## Finding the pressure that gives Zr2TiSe5S (Cm) a target lattice parameter c

This search asks at which pressure the lattice parameter c of Zr2TiSe5S (Cm) reaches 8.67 Å, within 0.01 Å. r2SCAN+D3(BJ) calculations in VASP answer it. Runs exist only at the following settings: 0, 1, 2 and 4 GPa.

At 0 GPa, the first calculation yields 8.79 Å. The value so far is too high. Since pressure usually shortens the lattice parameters, the search moves to 1 GPa, which gives 8.69 Å. We keep the direction and extend the step to 2 GPa, which returns 8.62 Å. No setting meets the target. The results at 1 GPa and 2 GPa, two neighbouring settings, bracket 8.67 Å, but neither lies within the tolerance. The closest is 1 GPa, with 8.69 Å, and a straight line between the two results reaches the target at about 1.3 GPa.